**Pressure needed for LuPO4 (I4_1/amd) to reach a target density**

Calculations with PBE+D3 in CP2K were run to find the pressure that brought the density of LuPO4 (I4_1/amd) to 6.62 g/cm³ within 0.03 g/cm³. Runs were possible only at 0, 5, 10 and 15 GPa.

A first calculation at 0 GPa returned 6.39 g/cm³.

The last result was too low. The next setting, 5 GPa, was chosen on the side indicated by the fact that pressure raises the density. It gave 6.60 g/cm³. This was within the tolerance, and the search ended after two runs.